### Tuning the Fermi velocity of TaNbRu2 (P4/mmm) by biaxial strain in the (001) plane

This entry determines the biaxial strain in the (001) plane at which the Fermi velocity of TaNbRu2 (P4/mmm) reaches 3.630 ×10⁵ m/s, within 0.030 ×10⁵ m/s, using rev-vdW-DF2 calculations in CP2K 2026.2. The crystal structures had been relaxed with PBEsol before these calculations. Runs exist for -1.6, -0.8, 0, +0.8 and +1.6 % only.

Starting at 0 % yields 4.012 ×10⁵ m/s. Too high, and with only one point the trend is unknown. A run at -1.6 % gives 4.249 ×10⁵ m/s.

Going the other way, to +0.8 %, gives 3.847 ×10⁵ m/s. Drawing a straight line through the two latest results puts the target near +2.10 %. At +1.6 %, the nearest setting, the result is 3.643 ×10⁵ m/s. That result meets the target of 3.630 ×10⁵ m/s within the tolerance, so no further runs are needed.